### Finding the share of Si replaced by C that gives Si3Ge5 (P-43m) a chosen density

At which share of Si replaced by C does the density of Si3Ge5 (P-43m) reach 4.52 g/cm³, within 0.07 g/cm³? Calculations with PBE in VASP answer this. For this question the available settings are 0, 33.3, 66.7 and 100 %. No other values can be computed.

The search starts at 0 %, with a result of 4.15 g/cm³. The search began at the edge of the available settings, where the result came out too low. This leaves one direction open, and the run with 33.3 % gives 4.55 g/cm³. This is within the tolerance of the target, so the search ends after two runs.